**Effect of biaxial strain in the (0001) plane on the mean nearest-neighbour distance of Ti2CS (P6_3/mmc)**

Goal: find the biaxial strain in the (0001) plane at which Ti2CS (P6_3/mmc) has a mean nearest-neighbour distance of 2.2459 Å, within 0.0020 Å. We use PBEsol calculations in the unnamed code. Values are available at -2, -1, 0, +1 and +2 %. Other settings have no entries.

At 0 %, the first run gives 2.2239 Å.
The last value was too low. It is known that stretching a crystal usually moves its atoms apart. The next run therefore uses +1 %, and the result is 2.2344 Å.
The last two runs give a linear estimate of about +2.1 %. The next run is at +2 %, the nearest available setting. It gives 2.2452 Å.
This matches the target of 2.2459 Å within the tolerance. The search stops after three runs.

The table below lists all runs described above, in the order they were made.

| strain (%) | mean nearest-neighbour distance (Å) |
|---|---|
| 0 | 2.2239 |
| 1 | 2.2344 |
| 2 | 2.2452 |